Target transverse speed of sound among crystals of space group I-4

Which of 13 crystals of space group I-4 has a transverse speed of sound of 2.312 km/s, within 0.090 km/s? I calculate the transverse speed of sound with r2SCAN in the unnamed plane-wave code, one candidate at a time.

Below, the candidates are listed with their known mean atomic mass.

| candidate | mean atomic mass (u) |
|---|---|
| Zn2SiGeAs4 | 66 |
| WMoPb2O8 | 69 |
| MgGaInTe4 | 103 |
| AlInCu2Se4 | 73 |
| BPO4 | 18 |
| BeTeO4 | 33 |
| BeSO4 | 18 |
| ZnAg2SiSe4 | 78 |
| GaAg2BSe4 | 77 |
| GaPO4 | 27 |
| BaCaW2O8 | 56 |
| CaMgGaAgSe4 | 70 |
| SiGeO4 | 27 |

Earlier results for crystals of space group I-4 show that those with a higher mean atomic mass mostly have a lower transverse speed of sound. I used this to choose among the candidates.

For CaMgGaAgSe4, the first candidate, I get 1.589 km/s.

Since the value is below the target, I choose BaCaW2O8, whose mean atomic mass is lower at 56 u. Its result is 2.143 km/s.

The result is too low. I move to a lower mean atomic mass and try BeTeO4 (33 u), which gives 2.251 km/s.

With this result, the search is complete. This is the crystal I was after.